Which strain along [001] under uniaxial stress gives GaIn2BiSb2 (Imm2) a volume per atom of 33.54 Å³? A result within 0.02 Å³ counts as a hit. Runs are made with PBEsol in VASP. The calculations can be done only at -4.5, -3, -1.5 and 0 %.

The first setting tried is -3 %. It yields 33.39 Å³. The last result was too low. The next step follows from the fact that stretching a crystal usually gives it more volume. We therefore try 0 %. The run gives 33.66 Å³. A straight line through the last two runs reaches the target at about -1.3 %. The nearest available setting is -1.5 %. It gives 33.53 Å³. The tolerance is met. The search took three runs in total.